In this example, the biaxial strain in the (001) plane is sought at which the density of In4SbP3 (P-43m) reaches 5.119 g/cm³, within 0.006 g/cm³. The question is answered by calculations with LDA in VASP 6.6.1. The choice of settings is limited, since a run can be set up only at 0, +0.8, +1.6 and +2.4 %.

First, the calculation is run at +0.8 %, giving 5.170 g/cm³. A value that is too high has been obtained. As stretching a crystal usually lowers its density, the next run is made at +2.4 %. This run yields 5.104 g/cm³. The target is enclosed by the results at +0.8 % and +2.4 %. For this reason +1.6 %, between them, is tried next. It gives 5.136 g/cm³. No available setting gives a result within the tolerance. The target, 5.119 g/cm³, falls between the results of +1.6 % and +2.4 %, which are adjacent settings. Of these, +2.4 % comes closest, with 5.104 g/cm³. If a straight line is drawn between the two results, it meets the target at roughly +2.03 %.